Which of 12 crystals that contain arsenic has a volume per atom of 10.167 Å³, within 0.500 Å³? The volume per atom is calculated with PBE in VASP 6.6.1 for one candidate at a time. The following table gives the known mean atomic mass of every candidate.

```
candidate     structure  mean atomic mass (u)
Sc3B5As8             Pm                 49.27
SrNiAs            P2_13                 73.75
Ga2In3AsP4          R3m                 68.27
AlIn5As6           P3m1                 87.55
Hf4MnAs          P4/mcc                140.64
Li2TaAsO6           R-3                 36.57
Al3As2N            P3m1                 40.80
In3TlAs3P          Amm2                100.57
TaNb3As6P2           Cm                 80.93
AlGaIn2Sb3As       Pmm2                 95.82
GaIn7As4P4         Pmm2                 81.07
In6AsP5            Pmm2                 76.56
```

For crystals that contain arsenic, previous results indicate that the volume per atom is mostly larger where the mean atomic mass is higher. The search uses this to select candidates. The first candidate is TaNb3As6P2, whose volume per atom comes out as 17.851 Å³. To bring the value down, a crystal with a lower mean atomic mass is needed. Sc3B5As8, with 49.27 u, gives 17.798 Å³. Since the value is too high, Li2TaAsO6 is chosen next for its lower mean atomic mass of 36.57 u. It yields 9.894 Å³. This crystal meets the target, and the search ends after three runs.